## Finding the right strain along [001] under uniaxial stress for a chosen mean nearest-neighbour distance in Al3GaAs2P2 (Pm)

The goal is a mean nearest-neighbour distance of 2.403 Å for Al3GaAs2P2 (Pm), give or take 0.001 Å. The question is what strain along [001] under uniaxial stress gets there. We use PBEsol calculations in VASP to find out. Runs were possible at a fixed set of settings only. These were 0, +0.8, +1.6 and +2.4 %.

A first calculation at 0 % gives 2.390 Å. The search tries +1.6 % next and gets 2.399 Å. The reason for this choice is simple. The value was too low, and stretching a crystal usually moves its atoms apart. A linear estimate puts the target at roughly +2.31 %. We try +2.4 %, the nearest setting, and get 2.403 Å. The value is within the tolerance. No further runs are needed.

The following table gathers the runs described above, in the order they were done.

| strain (%) | mean nearest-neighbour distance (Å) |
|---|---|
| 0 | 2.390 |
| 1.6 | 2.399 |
| 2.4 | 2.403 |